# Share of Te replaced by Se and the formation energy of BiSb3Te6 (single layer)

The aim is to find the share of Te replaced by Se at which the formation energy of BiSb3Te6 (single layer) reaches −0.13 eV/atom, within 0.01 eV/atom. This is determined by calculations with PBEsol in VASP. No settings other than 0, 16.7, 66.7, 83.3 and 100 % are accessible to calculation.

The initial run is made at 66.7 % and gives −0.20 eV/atom.

This value is too low, and a single run does not show which way to go. A second run is therefore made at 16.7 %, giving −0.13 eV/atom.

As this is within the tolerance of the target value, no further runs were made. The search required two runs.